Finding the strain along [100] under uniaxial stress that gives Lu2Si2O7 (C2/m) its target volume per atom

We want the strain along [100] under uniaxial stress at which the volume per atom of Lu2Si2O7 (C2/m) comes to 12.59 Å³, give or take 0.01 Å³. Calculations with PET-OMat-S in UPET 0.3.1 should tell us. The choice is restricted to the settings we can actually run, which are -2.4, -1.2, 0, +1.2 and +2.4 %.

The first run, at 0 %, gives 12.69 Å³. So far the result is too high. We know that stretching a crystal usually gives it more volume, so that points to -1.2 % as the next setting. It gives 12.64 Å³. A linear estimate from the last two points puts the target near -2.4 %, so we run the closest setting, -2.4 %, and get 12.59 Å³. That is inside the tolerance, so the search stops here after three runs.